The aim is to find the share of O replaced by S at which the bulk modulus of Na2O (antifluorite) reaches 37.04 GPa, within 2.00 GPa. This is determined by calculations with PBEsol in VASP 6.6.1. Calculations are available only at the following settings: 0, 25, 75 and 100 %.

Starting at 100 %, the value obtained is 29.64 GPa. With the first run placed at the limit of the range and its value below the target, the choice of direction is fixed. The workflow proceeds to 25 %, for which the result is 40.60 GPa. As the values at 25 % and 100 % lie on either side of the target, 75 % is taken as the next setting, with the result 31.74 GPa. No available setting reproduces 37.04 GPa within the tolerance. The neighbouring settings 25 % and 75 % bracket the target, and the better of them, 25 %, gives 40.60 GPa. A straight line through both results reaches the target at approximately 45 %.